Calculations with MACE at the MACE-MPA-0 level were used to find the biaxial strain in the (001) plane for which the mean nearest-neighbour distance of LiZr2InNi (Cmmm) lies within 0.0010 Å of 2.6686 Å. I could run the calculations only at the following settings: -1, -0.5, 0, +0.5 and +1 %.

A first run at 0 % resulted in 2.6567 Å. The last result was too low, and because stretching a crystal usually moves its atoms apart, the following run used +0.5 %. It returned 2.6628 Å. A straight line through the last two runs reaches the target at about +0.98 %. The nearest available setting is +1 %, and it gave 2.6688 Å. Since this value lies within the tolerance, no further runs were needed, and the search took three runs in total.

The runs described above are listed below in the order in which I carried them out.

```
strain (%)  mean nearest-neighbour distance (Å)
0                                        2.6567
0.5                                      2.6628
1                                        2.6688
```